Among 10 crystals of four elements, the search looks for one with an elastic constant C11 of 325.87 GPa, within 10.00 GPa. Each candidate is calculated separately with PET-OMat-S in UPET 0.3.1.

Earlier calculations provide the mean nearest-neighbour distance for the candidates as follows.

```
candidate            mean nearest-neighbour distance (Å)
RbSr3AsSe2 (P4/mmm)                                3.102
MnAlCoSi (F-43m)                                   2.439
CoNiSiSn (P4mm)                                    2.377
Ti3Cr3Al2C4 (P3m1)                                 2.156
Al2GaBN4 (I-4)                                     1.739
KYBr2Cl2 (R3m)                                     2.884
Al2Ni2CuPt (P4mm)                                  2.497
Cs2ZrFe3F12 (R-3m)                                 2.158
HfNb2WN2 (P4mm)                                    2.183
ZnCd4Te4Se (R3m)                                   2.756
```

The choice of candidate follows a trend from earlier results for crystals of four elements: where the mean nearest-neighbour distance is larger, the elastic constant C11 is mostly lower. For KYBr2Cl2, the first candidate, the result is 23.69 GPa. Since the value is below the target, a crystal with a smaller mean nearest-neighbour distance is chosen next. This is Ti3Cr3Al2C4, at 2.156 Å, and it gives 315.47 GPa. With the value too low, Al2GaBN4 follows, with a smaller mean nearest-neighbour distance of 1.739 Å. It yields 348.95 GPa. Result of the search: no match. Over three runs, the computed values together with the search rule have placed the expected mean nearest-neighbour distance between 1.739 Å and 2.156 Å, and no untried candidate is in that range. The closest value obtained is 315.47 GPa for Ti3Cr3Al2C4.